The aim here is to find the biaxial strain in the (0001) plane at which the density of Co4Si3Ge (R3) comes to 7.704 g/cm³, within 0.010 g/cm³. Each step is a PET-OMAD-S calculation run in UPET. Since calculations could be done at -2.25, -1.5, -0.75 and 0 % only, the question must be answered among these values.

The first run, at -0.75 %, gives 7.563 g/cm³.
With the value too low, the relevant fact is that stretching a crystal usually lowers its density. Accordingly the next run uses -2.25 %, giving 7.701 g/cm³.
Since this is within the tolerance of the target value, the search is complete after two runs.